We searched among 12 crystals that contain lead for one with a volume per atom of 22.77 Å³, within 0.60 Å³, calculating the volume per atom with revPBE in SIESTA for one candidate at a time. As a guide to the search, the table below lists the mean atomic mass of each candidate, which is already known.

```
candidate            mean atomic mass (u)
Ba2TiPbO6 (P4/mmm)                     63
Ba3Sr3Pb2S2 (P-4m2)                   115
Hf2SnPbO6 (P4/mmm)                     78
SrRu2PbO6 (Imm2)                       59
HfTaPb2O6 (P4/mmm)                     87
Ge3Pb3C2 (R3m)                        108
Zn2SnPb (Pm)                          114
SrTi2PbO6 (P4/mmm)                     49
ZrTi2Pb3O9 (P4/mmm)                    64
Cu2PbO2 (C2/c)                         73
ZrHfTiPb3O9 (P3m1)                     72
ZnPbS2 (P3m1)                          84
```

Among crystals that contain lead, earlier results indicate that a higher mean atomic mass is mostly accompanied by a larger volume per atom. This relation was used to select the next candidate.

The search started with SrTi2PbO6, whose volume per atom comes out as 12.61 Å³. As the value lies below the target, the search continued with Cu2PbO2, which has a higher mean atomic mass of 73 u and gives 16.36 Å³. A straight line through the last two results puts the target at a mean atomic mass of about 114 u. Of those left, Zn2SnPb comes nearest (114 u), and it gives 23.69 Å³. A straight line through the last two results puts the target at a mean atomic mass of about 109 u. Of the candidates left, Ge3Pb3C2 comes nearest, with 108 u. It gives 23.18 Å³. Its value matches the target of 22.77 Å³ within the tolerance, so this is the crystal that was sought.